The aim is to find the pressure at which Fe7Co4Ni3 (P4/mmm) has a density of 8.985 g/cm³, to within 0.030 g/cm³. I use PBEsol in the unnamed plane-wave code. The settings I can compute are limited to 0, 4, 8 and 16 GPa.

I start at 0 GPa and obtain 8.657 g/cm³.

The value so far is too low. Since pressure raises the density, I moved to 4 GPa, which gives 8.816 g/cm³.

A linear estimate from the two latest runs gives about 8.3 GPa. The closest setting I can use is 8 GPa. It gives 8.966 g/cm³.

That is within the tolerance, so the search ends here.